The aim is to locate the strain along [100] under uniaxial stress for which the volume per atom of Ag2PbP2O7 (P-1) comes to 13.638 Å³ within 0.010 Å³, using PBEsol in VASP 6.6.1. The calculations can only be done at -3, -2, -1 and 0 %, not at values in between.

The first run, at -3 %, gives 13.510 Å³. The value so far is too low, and since stretching a crystal usually gives it more volume, the next setting to try is -1 %, which gives 13.643 Å³. That falls within the tolerance, so no further runs are needed.